Calculations with Stillinger-Weber, carried out in LAMMPS, are used to find the biaxial strain in the (001) plane that brings the density of CdTe (zinc blende) to 5.66 g/cm³, within 0.01 g/cm³. Of all possible settings, only -2, -1, 0, +1 and +2 % are covered by calculations.

The first run, at 0 %, gives 5.79 g/cm³. Given that stretching a crystal usually lowers its density, and that the present result is too high, the search continues with +1 %. The value there is 5.72 g/cm³. The last two runs, joined by a straight line, point to roughly +1.9 %. +2 % is the closest setting available and yields 5.66 g/cm³. That result meets the target of 5.66 g/cm³ within the tolerance, so no further runs are needed.

For reference, the runs appear here in the order in which they were made.

```
strain (%)  density (g/cm³)
0                      5.79
1                      5.72
2                      5.66
```